The question addressed was at what pressure the mean nearest-neighbour distance of Ga2AsP (R3m) would be 2.3700 Å, with a tolerance of 0.0009 Å. It was answered by a series of r2SCAN calculations in VASP. Only the settings 0, 0.5, 1, 1.5 and 2 GPa were accessible to the calculations.

The first run, at 0 GPa, gave 2.3836 Å. The current value was too high, and because pressure usually brings the atoms closer together, the search turned to the side this implied. At 0.5 GPa the result was 2.3788 Å. Drawing a straight line through the two most recent results gave an estimate of about 1.42 GPa. At 1.5 GPa, the nearest setting available, the value was 2.3695 Å. This met the target of 2.3700 Å within the tolerance, and no further runs were made.

The following table records every run in the sequence in which it was carried out.

| pressure (GPa) | mean nearest-neighbour distance (Å) |
|---|---|
| 0 | 2.3836 |
| 0.5 | 2.3788 |
| 1.5 | 2.3695 |